At what biaxial strain in the (10-10) plane does the volume per atom of In2PN (P3m1) reach 20.31 Å³, within 0.02 Å³? Calculations with PBEsol in VASP 6.6.1 answer the question. The calculations could be run only at -0.8, 0, +0.8 and +1.6 %.

A first run at 0 % returns 20.13 Å³. The value stands too low at this point. Because stretching a crystal usually gives it more volume, the right move is clear. The search goes to +1.6 %. There it finds 20.46 Å³. The last two runs define a straight line. It hits the target at roughly +0.87 %. At +0.8 %, the nearest setting, the value is 20.30 Å³. That is within the tolerance, so the search ends here.

The runs are gathered in the table that follows. Their order matches the order in which they were made.

\begin{tabular}{lr}
\hline
strain (\%) & volume per atom (Å³) \\
\hline
0 & 20.13 \\
1.6 & 20.46 \\
0.8 & 20.30 \\
\hline
\end{tabular}